Among 11 gallium vacancies, we look for one whose defect formation energy comes to 1.956 eV, allowing 0.300 eV either way. We calculate the defect formation energy with PET-OMat-S+D3(BJ) in UPET, one crystal at a time.

Before we begin, it helps to look at the outward shift of the neighbours of each candidate. The values come from earlier calculations and are shown below.

| candidate | crystal structure | defect | mean outward shift of neighbours (Å) |
|---|---|---|---|
| GaInSb2 | P-4m2 | Ga vacancy (site 1 of 2), cell of 23 atoms | −0.406 |
| GaInO3 | R-3 | Ga vacancy, cell of 39 atoms | 0.205 |
| GaS | R-3m | Ga vacancy, +2.4% biaxial strain in the (0001) plane, cell of 51 atoms | −0.616 |
| AlGa4As5 | R3m | Ga vacancy (site 1 of 4), cell of 39 atoms | −0.236 |
| Ga3In5Se5S3 | Cm | Ga vacancy (site 1 of 3), cell of 31 atoms | −0.590 |
| AlGa2In3P6 | P3m1 | Ga vacancy (site 1 of 2), cell of 35 atoms | −0.092 |
| GaIn2N3 | P3m1 | Ga vacancy (site 1 of 2), cell of 35 atoms | 0.470 |
| Ga2TeSe | P3m1 | Ga vacancy (site 1 of 8), cell of 47 atoms | −0.062 |
| GaSe | R3m | Ga vacancy (site 2 of 2), −1% biaxial strain in the (0001) plane, cell of 27 atoms | −0.372 |
| Ga8Te3Se3S2 | P3m1 | Ga vacancy (site 2 of 8), cell of 47 atoms | −0.520 |
| Ga2CdO4 | spinel | Ga vacancy, cell of 27 atoms | 0.238 |

Let us use what is already known about gallium vacancies. For these crystals, earlier results show that a larger outward shift of the neighbours mostly comes with a higher defect formation energy, and this helps us decide which candidate to try.

1. To begin, we calculate the Ga vacancy in AlGa4As5 and obtain a defect formation energy of 3.024 eV.
2. The result is above the target. Moving to a smaller outward shift of the neighbours leads to the Ga vacancy in GaSe, whose outward shift of the neighbours is −0.372 Å. The calculation gives 2.037 eV.

This time the result is 2.037 eV for the Ga vacancy in GaSe, and that meets the target. In total we needed two runs.